At which biaxial strain in the (110) plane does the volume per atom of KTaO3 (cubic perovskite) reach 12.344 Å³, within 0.030 Å³? Calculations with HSE06 in VASP answer this. Calculations can be done at -2, -1, 0, +1 and +2 % and at no other setting.

Starting at 0 %, the result is 12.684 Å³. It is known that stretching a crystal usually gives it more volume. With the current value too high, the search continues at −1 %, which yields 12.514 Å³. By a linear estimate from the last two runs, the target lies at about −2.0 %. The next run is at −2 %, the nearest available setting, and gives 12.344 Å³. With this value the target of 12.344 Å³ is met, and no further run is needed.